An effective electron mass of 0.242 mₑ, within 0.020 mₑ, is sought among 14 crystals that contain cadmium. For this purpose, the candidates are calculated individually with Quantum ESPRESSO 7.5 at the PBEsol level.

The candidates are listed below together with their band gap, taken from earlier calculations.

| candidate | band gap (eV) |
|---|---|
| MgGa4CdO8 (F-43m) | 2.3 |
| HfCdAs2O8 (I-4m2) | 2.9 |
| Mg2Cd2TeSeS2 (Amm2) | 1.0 |
| MgZn3Cd2O6 (Cm) | 0.4 |
| CdPb3Se3S (R3m) | 0.3 |
| Cd3HgSeS3 (P3m1) | 0.3 |
| MgCd2Se3 (Imm2) | 1.1 |
| ZnCdW2O8 (P2) | 2.9 |
| Ca4CdO5 (Immm) | 2.6 |
| Mg3Zn4CdO8 (Pm) | 0.9 |
| Zn5Cd2S7 (R3m) | 1.4 |
| ZnCd7Se8 (P3m1) | 0.5 |
| Zn2CdHgS4 (R3m) | 0.6 |
| ZnCd2F6 (P-3m1) | 2.8 |

Among crystals that contain cadmium, earlier results indicate that the effective electron mass is mostly larger where the band gap is larger. This trend was used in selecting candidates.

The first candidate is Mg3Zn4CdO8, for which an effective electron mass of 0.201 mₑ is obtained. Since the value is too low, the search moves to a larger band gap. For Mg2Cd2TeSeS2, with 1.0 eV, 0.156 mₑ is obtained. Contrary to the expected trend, the value for Mg2Cd2TeSeS2 lies further from the target. This shows that the band gap is not the only relevant factor, and further candidates are calculated. With the result below the target, MgCd2Se3 is selected next for its larger band gap of 1.1 eV. This yields 0.106 mₑ. The result for MgCd2Se3 moved away from the target, contrary to the rule of thumb, so the band gap alone does not determine the outcome. The search is continued. As the value falls short of the target, a candidate with a larger band gap is chosen, namely Zn5Cd2S7 (1.4 eV), which yields 0.158 mₑ. A crystal with a larger band gap is required because the result lies below the target. MgGa4CdO8, with a band gap of 2.3 eV, is calculated next and gives 0.241 mₑ. This crystal is thus the one sought, and no further candidates were calculated. In total, five runs were made.